### Screening films that contain tantalum by ionisation energy

This entry searches 15 films that contain tantalum for one whose ionisation energy is 7.751 eV to within 0.200 eV. Candidates are calculated one after another with r2SCAN, using VASP 6.6.1. Values of the mean nearest-neighbour distance from earlier calculations are available for all candidates and are shown below.

```
candidate,crystal structure,film,mean nearest-neighbour distance (Å)
ScTaO4(010),P-1,5.1 Å,1.94
Ta2ZnO6(001),P4_2/mnm,4.6 Å,1.86
TaNbO5(010),P2_1/m,7.7 Å,1.86
TaNbP2(010),Pc,9.4 Å,2.47
Ta2O5(001),C2/c,5.4 Å,1.83
TaC(110),zinc blende,6.8 Å,2.03
LaTi2TaO8(100),I-4m2,10.6 Å,1.87
LiTaO2(11-20),P6_3/mmc,7.2 Å,1.98
ScTaN2(11-20),P6_3/mmc,6.1 Å,2.07
Ba2YTaO6(110),Fm-3m,6.0 Å,2.11
TaNO(001),C2/m,12.8 Å,1.94
TaAlO4(100),C2/m,17.4 Å,1.86
TaAsO(010),P2_1/c,5.6 Å,2.11
Ba2TaBiO6(010),C2/m,6.1 Å,2.10
TaNbAsP(010),Pc,14.5 Å,2.52
```

Earlier results for films that contain tantalum show that those with a larger mean nearest-neighbour distance mostly have a lower ionisation energy, and this guides the choice of candidates. The calculation for ScTaN2(11-20), the first candidate, yields an ionisation energy of 3.506 eV. The value is too low, which points to a smaller mean nearest-neighbour distance. The next choice, Ta2O5(001) at 1.83 Å, yields 7.810 eV. The result lies within the allowed deviation from the target, and this crystal ends the search.